GaAs (zinc blende): the share of As replaced by N required for a prescribed lattice parameter a

For GaAs (zinc blende), we searched for the share of As replaced by N yielding a lattice parameter a of 5.4530 Å within 0.0600 Å, with each run calculated at the PBE+D3 level in GPAW. Runs can be carried out only at 0, 25, 50, 75 and 100 %, with no intermediate settings.

A first calculation at 50 % gives a value of 5.1471 Å. With the value below the target and only one point available, we added a run at 0 %, which yields 5.7300 Å. From a straight line through the last two points, the target should lie at roughly 24 %. The run at 25 %, the nearest setting available, yields 5.4345 Å. Since this is within the tolerance, the search is complete after three runs.